The search covers 12 crystals of space group I4/mmm. The goal is an effective electron mass of 0.230 mₑ within 0.020 mₑ, calculated for each candidate in turn with PBEsol in CP2K. The structures come from an earlier relaxation with r2SCAN, not with the method used here.

Previous calculations supply the band gap of all candidates, listed below.

| candidate | band gap (eV) |
|---|---|
| KNaLa2Sn4O12 | 1.347 |
| La2MgO4 | 2.295 |
| SrTa2Bi2O9 | 2.154 |
| Li2Ta2CdO7 | 1.837 |
| Sr2Ca2As2O | 1.142 |
| Cs2TeI4Cl2 | 1.383 |
| Cs2InAgCl2F4 | 1.972 |
| Ca4As2O | 1.094 |
| KAgO | 1.483 |
| Sr4As2O | 1.056 |
| Cs2InAgCl4F2 | 1.203 |
| MgSc2O4 | 2.426 |

Past results for crystals of space group I4/mmm guide the search. In these crystals a larger band gap mostly means a larger effective electron mass. The first candidate is Li2Ta2CdO7, and its effective electron mass comes out as 0.631 mₑ. To bring the value down, you take Sr4As2O, with a smaller band gap (1.056 eV), and obtain 0.233 mₑ. That matches the target of 0.230 mₑ, and the search ends after two runs.